The volume per atom of MgBe3Ge4P8 (C2) as a function of biaxial strain in the (001) plane: locating a target value

Using HSE06 in VASP, we search for the biaxial strain in the (001) plane at which the volume per atom of MgBe3Ge4P8 (C2) equals 17.8 Å³, give or take 0.1 Å³. Calculations are available only at -2.25, -1.5, -0.75 and 0 %, so the answer has to be one of these settings.

The first run, at 0 %, gives 18.5 Å³. With the value too high, the relevant fact is that stretching a crystal usually gives it more volume. Accordingly the next run uses -1.5 %, giving 18.1 Å³.

From a straight line through the two latest points, the target should lie at roughly -2.63 %. A run at -2.25 %, the nearest setting to this, yields 17.9 Å³. The result is therefore acceptable and no further runs are needed.